## Finding the pressure that gives AlCuO2 (P6_3/mmc) the wanted lattice parameter a

The question here is at which pressure the lattice parameter a of AlCuO2 (P6_3/mmc) reaches 2.791 Å, within 0.004 Å. Calculations with PBE+D3 in Quantum ESPRESSO 7.5 are used to answer it. Calculations can be run only at the following settings: 0, 5, 10 and 15 GPa.

The first run, at 0 GPa, gives 2.854 Å.

So far the result is too high. It is known that pressure usually shortens the lattice parameters, and this points to 10 GPa as the next setting. That run gives 2.793 Å.

With this result inside the tolerance, the search for 2.791 Å is complete after two runs.